The question here is at which pressure the band gap of Mg2CdGe3O6 (Cm) reaches 2.373 eV, within 0.020 eV. Calculations with HSE06@PBE in GPAW 26.7.0 answer it. The crystal structures themselves had been relaxed beforehand with a different method, PBEsol. Keep in mind that we can only run the calculations at 0, 3, 6 and 9 GPa, so the answer has to be one of those settings.

A first run at 0 GPa gives 2.424 eV. Starting at an extreme setting has a useful consequence here: the value was too high, so every remaining candidate lies on the same side. The next run used 6 GPa and returned 1.791 eV.

Since the target falls between the values at 0 GPa and 6 GPa, I tried 3 GPa, which lies in between. That gives 2.383 eV. This result is within the tolerance, which ends the search.

The table below collects all of these runs, in the sequence in which they were carried out.

```
pressure (GPa)  band gap (eV)
0                       2.424
6                       1.791
3                       2.383
```